### Which of the crystals that contain cadmium has the wanted band gap

We look for a crystal with a band gap of 0.995 eV, allowing 0.100 eV, among 13 crystals that contain cadmium. One candidate at a time is calculated with r2SCAN+D4 in VASP. Before these calculations, the structures had been relaxed with another method, PBEsol.

For all candidates the mean atomic mass is known beforehand. The table below gives it.

\begin{tabular}{lrr}
\hline
candidate & structure & mean atomic mass (u) \\
\hline
Cd4HgSe5 & R3m & 104.5 \\
ZnCd2CuO4 & Amm2 & 52.2 \\
Cd4TeSe3 & P6\_3mc & 101.8 \\
MgCdO2 & P4/mmm & 42.2 \\
ZnCdC2O6 & R32 & 29.8 \\
Cd3Se3O10 & P2\_1 & 45.9 \\
CdBiBrO2 & P2\_1/m & 86.7 \\
Mg3CdO4 & Pm-3m & 31.2 \\
ZnCdHgS3 & P3m1 & 79.1 \\
Cd2HgTeS2 & P3m1 & 102.9 \\
Cd3Te3O10 & P2\_1 & 55.0 \\
AlInCdO4 & R3m & 45.5 \\
Mg2CdO3 & C2/m & 34.8 \\
\hline
\end{tabular}

Within crystals that contain cadmium, the band gap has mostly been smaller where the mean atomic mass is higher, according to earlier results. This rule, limited to crystals that contain cadmium, steers the choice of candidates. The search starts with Mg3CdO4, which gives 1.820 eV. Since the result lies above the target, we turn to a crystal with a higher mean atomic mass. This is ZnCd2CuO4, at 52.2 u, and it gives 0.148 eV. A straight line through the last two results puts the target at a mean atomic mass of about 41.6 u. Of the candidates left, MgCdO2 comes nearest (42.2 u), and it gives 1.017 eV. This crystal is the one that was looked for, so the search ends here.